We want a crystal with a refractive index of 2.274, to within 0.030, from a list of 10 crystals of space group I-4. The calculations, with r2SCAN in the unnamed code, go one candidate at a time.

For each of the candidates, the band gap is known from previous calculations:

```json
[
  {"candidate": "MgZnSiGeP4", "band gap (eV)": 1.58},
  {"candidate": "CuAg2PS4", "band gap (eV)": 1.51},
  {"candidate": "BaCaW2S8", "band gap (eV)": 1.47},
  {"candidate": "LiGa2AgSe4", "band gap (eV)": 1.78},
  {"candidate": "Cd2SiGeN4", "band gap (eV)": 1.70},
  {"candidate": "Li2CuPS4", "band gap (eV)": 2.39},
  {"candidate": "GaAg2BSe4", "band gap (eV)": 1.34},
  {"candidate": "Al5Sb4As", "band gap (eV)": 1.54},
  {"candidate": "Al5AsP4", "band gap (eV)": 1.89},
  {"candidate": "GaPO4", "band gap (eV)": 5.57}
]
```

The choice of candidates is guided by what earlier results show for crystals of space group I-4: a larger band gap usually comes with a lower refractive index.

For LiGa2AgSe4, tried first, the refractive index is 2.519. The result is above the target. Turning to a crystal with a larger band gap, we pick Li2CuPS4 (2.39 eV) and get 2.283. With this, the target of 2.274 is met within the tolerance, and the search among the crystals is over.